## Screening crystals that contain copper by their band gap

We want a crystal with a band gap of 0.202 eV, give or take 0.040 eV, from a set of 13 crystals that contain copper. Each candidate gets its own PBE+D2 calculation in Quantum ESPRESSO 7.5. Before the calculations, each structure was relaxed with PBE.

For guidance, here is the known mean atomic mass of each candidate.

```
candidate   structure  mean atomic mass (u)
NbCuO3            R3c                 40.89
NbCuO3            R-3                 40.89
GaCuAsCl   I2_12_12_1                 60.91
Al2CuAg           R3m                 56.34
CuRh             Pmma                 83.23
ScCuSe2         I-42d                 66.61
NbCuO3           R-3c                 40.89
Fe2Co3Cu3        P4mm                 59.89
NaCuCl2          P3m1                 39.36
SrNiCuAs2       I-4m2                 71.94
AlCoCu             Pm                 49.82
NaCu7O4          C2/m                 44.32
CdCu2O3            Cm                 47.92
```

In earlier results for crystals that contain copper, the band gap was mostly smaller where the mean atomic mass was higher. This helps decide which candidate to try.

For NaCuCl2, the first candidate, the calculation gives 0.985 eV. Since the result is too high, we turn to GaCuAsCl, which has a higher mean atomic mass (60.91 u). It gives 0.203 eV. That fits the target of 0.202 eV. The crystal is found after two runs.